## Target minimum direct gap of LiC (Immm): scan in pressure

At which pressure does LiC (Immm) reach a minimum direct gap of 3.33 eV, within 0.02 eV? This is determined by calculations with PBEsol in GPAW. The permitted settings are 0, 2, 4 and 8 GPa. No other values can be requested.

The search starts at 8 GPa, which gives 2.99 eV. 2 GPa is run second. The first run used an extreme setting and gave too low a value, which leaves only settings on one side. The value for 2 GPa is 3.32 eV. This is within the tolerance, and the search ends.